# Screening crystals that contain niobium for a target value of the formation energy

Using PBEsol in VASP, the formation energy is calculated for one candidate after another, in order to find which of 14 crystals that contain niobium reaches -2.50 eV/atom within 0.10 eV/atom. Earlier calculations give the following values of mean nearest-neighbour distance for the candidates.

| candidate | mean nearest-neighbour distance (Å) |
|---|---|
| TiNb2VS8 (C2/m) | 2.359 |
| Y4TaNb2SbO16 (C2) | 1.967 |
| NbVO5 (Cm) | 1.770 |
| Nb2B (CdI2 type) | 2.243 |
| TiTaNb2N4 (R-3m) | 2.153 |
| Nb2O5 (C2/m) | 1.861 |
| NbW2Si5Ge (Cm) | 2.622 |
| HfNb2VC4 (R3m) | 2.187 |
| KLiNb2O6 (R3) | 1.982 |
| NbWC (P3m1) | 2.133 |
| La2NbCrGe6 (P-3m1) | 2.625 |
| Sr2NbRuO6 (C2/m) | 2.099 |
| Ti2NbGe6 (C222) | 2.649 |
| Ta3NbSe10 (Cm) | 2.457 |

Since earlier results for crystals that contain niobium show that a larger mean nearest-neighbour distance mostly accompanies a higher formation energy, this relation serves as a guide in choosing among the candidates. The first crystal calculated is TiNb2VS8, with a result of -1.00 eV/atom. To lower the result, the search moves to a smaller mean nearest-neighbour distance: Y4TaNb2SbO16, with 1.967 Å, gives -3.11 eV/atom. A straight line through the last two results puts the target at a mean nearest-neighbour distance of about 2.080 Å. Of the crystals left, Sr2NbRuO6 comes nearest, with 2.099 Å. It gives -2.56 eV/atom. As this agrees with the target value of -2.50 eV/atom within the tolerance, this crystal is the one sought.